At which biaxial strain in its plane does the electron affinity of ZrSn3S8 (single layer) reach 6.22 eV, within 0.01 eV? We answer this with LDA calculations in GPAW 26.7.0. Structures used here come from earlier relaxations with r2SCAN. The available runs cover -2.4, -1.2, 0, +1.2 and +2.4 % and no other settings.

Starting from +2.4 %, the calculation returns 6.25 eV.

Run one was made at the edge of the available settings. Its value was too high, which leaves settings on one side only. Setting +1.2 % comes next and gives 6.22 eV.

This is within the tolerance, so the search stops here.